Adjusting the volume per atom of FeCo2SnC (P4/mmm) by varying the biaxial strain in the (001) plane

We wish to determine the biaxial strain in the (001) plane that brings the volume per atom of FeCo2SnC (P4/mmm) to 11.69 Å³, to within 0.02 Å³. The calculations are made in Quantum ESPRESSO with PBE. In the present case, a calculation can be run at -0.75, 0, +0.75 and +1.5 % only.

A first calculation is made at 0 %. The result is 11.48 Å³. The value so far is too low. We know that stretching a crystal usually gives it more volume, so the next setting to try is +0.75 %. It gives 11.59 Å³. A linear estimate from the last two runs places the target near +1.43 %. The closest setting we can use is +1.5 %, and there the result is 11.70 Å³. The value of 11.70 Å³ at +1.5 % lies within the tolerance of the target, 11.69 Å³, so no further runs are required. The search took three runs.

To close this part, the runs are shown once more in a single table, in the order in which they were done.

<table>
<tr><th>strain (%)</th><th>volume per atom (Å³)</th></tr>
<tr><td>0</td><td>11.48</td></tr>
<tr><td>0.75</td><td>11.59</td></tr>
<tr><td>1.5</td><td>11.70</td></tr>
</table>